### Which biaxial strain in the (110) plane brings the volume per atom of Ca2SiO4 (I4/mmm) to its target value

Using rigid-ion Morse in LAMMPS, we searched for the biaxial strain in the (110) plane that brings the volume per atom of Ca2SiO4 (I4/mmm) to 11.179 Å³, with a tolerance of 0.030 Å³. The calculations could only be carried out at -1, 0, +1 and +2 %, so the answer has to be read from these settings.

The search opened with a run at 0 %, which gave 10.998 Å³.

Since stretching a crystal usually gives it more volume, and the value found so far was too low, the search shifted to +2 %, where the result was 11.339 Å³.

A linear estimate from the latest two points places the target at roughly +1.1 %, and the run at the nearest setting, +1 %, returned 11.166 Å³.

Since this is within the tolerance, the search was complete.